# Target density of ZnGa4CdO8 (F-43m): determination of the pressure

Calculations with CHGNet 0.3.0 in the chgnet package determine the pressure at which the density of ZnGa4CdO8 (F-43m) comes to 6.423 g/cm³, within 0.020 g/cm³. The accessible settings are limited to 0, 2.5, 5, 7.5 and 10 GPa.

A first run at 2.5 GPa yields 6.181 g/cm³. The current value is too low. It is known that pressure raises the density, so the search moves to 5 GPa and obtains 6.273 g/cm³. A linear estimate from the last two runs puts the target near 9.1 GPa. The closest setting available is 10 GPa, which gives 6.418 g/cm³. The result is within the tolerance, so the search stops here, after three runs.